The question addressed here is which share of Mo replaced by Nb gives PtMo3 (Pm-3n) a volume per atom of 16.51 Å³, to within 0.08 Å³. Runs are carried out with PBEsol in GPAW 26.7.0. Calculations can be run only at the following settings: 0, 16.7, 50, 83.3 and 100 %.

The search begins at 50 %, where the value is 16.04 Å³.

This is below the target, and a single run does not show which way to move, so a second run is made at 83.3 %. It gives 16.56 Å³.

That lies within tolerance of the target of 16.51 Å³, and the search stops after two runs.